A crystal with a set elastic constant C11, sought among crystals of three elements

Which of 12 crystals of three elements has an elastic constant C11 of 229 GPa, within 10 GPa? Candidates are calculated one after another with LDA, run in VASP.

Earlier calculations give the following values of mean nearest-neighbour distance for the candidates.

| candidate | structure | mean nearest-neighbour distance (Å) |
|---|---|---|
| V3Al3N8 | P-6 | 1.767 |
| MgBe2P2 | P-3m1 | 2.274 |
| Al2SbAs | P-4m2 | 2.519 |
| ZrSnO3 | cubic perovskite | 2.221 |
| FeCo2Ni | P4/mmm | 2.427 |
| Li2AuPd | Heusler | 2.547 |
| NaMoC3 | cubic perovskite | 2.197 |
| ScInN2 | P3m1 | 2.094 |
| MgPtSb | half-Heusler | 2.700 |
| GaInN2 | P3m1 | 1.993 |
| ScTiN2 | P4/mmm | 2.146 |
| NaTlF4 | R-3m | 2.204 |

Earlier results for crystals of three elements show that those with a larger mean nearest-neighbour distance mostly have a lower elastic constant C11. This was used to guide the choice.

1. The search starts with NaTlF4, for which an elastic constant C11 of 125 GPa is obtained.
2. Below target, so the next candidate has a smaller mean nearest-neighbour distance: GaInN2 at 1.993 Å, giving 266 GPa.
3. Linear estimate: a mean nearest-neighbour distance of about 2.048 Å. Nearest remaining candidate: ScInN2, at 2.094 Å. Result: 238 GPa.

The target of 229 GPa is met by this crystal. The search is complete after three runs.